Pressure and the mean nearest-neighbour distance of Li4AgBr5 (I4/mmm)

This search looked for the pressure that brought the mean nearest-neighbour distance of Li4AgBr5 (I4/mmm) to 2.7005 Å, within 0.0030 Å, using PET-MAD-S 1.6 calculations in UPET 0.3.1. Only 0, 0.5, 1 and 2 GPa were available as settings for the runs.

At 0 GPa, the first result was 2.7165 Å. At this point the result was too high. It is known that pressure usually brings the atoms closer together, so the search moved to 0.5 GPa. This gave 2.7016 Å. That value was close enough to 2.7005 Å, and the search stopped there, having taken two runs.